Calculations with PBEsol+D3(BJ), run in GPAW, are used to find the biaxial strain in the (0001) plane at which AlBAs2 (R3m) has a mean nearest-neighbour distance of 2.1705 Å to within 0.0009 Å. The choice of setting is confined to -0.8, 0, +0.8 and +1.6 %.

The first run, at 0 %, gives 2.1637 Å. Because stretching a crystal usually moves its atoms apart, a value that is too low points towards +1.6 %. That setting yields 2.1761 Å. A straight line through the last two runs reaches the target at about +0.88 %. The nearest available setting is +0.8 %, which gives 2.1699 Å. That is close enough to 2.1705 Å, and the search finishes here.